**Share of P replaced by As required for a target bulk modulus in Au2P3 (C2/m)**

Target: a bulk modulus of 62.33 GPa for Au2P3 (C2/m), within 0.60 GPa. Variable: share of P replaced by As. Method: PET-OMat-S in UPET. Runs are available only at 16.7, 66.7, 83.3 and 100 %.

Run 1 at 16.7 % yields 80.01 GPa. Run one sat at the edge of the available settings and came out too high. With one side left to search, 83.3 % is next. Result: 63.66 GPa. Not far enough yet. Continuing in the same direction to 100 %: 62.17 GPa. This meets the target of 62.33 GPa within tolerance, so no further runs are needed. Interpolating between the runs gives about 98.2 % for exactly 62.33 GPa.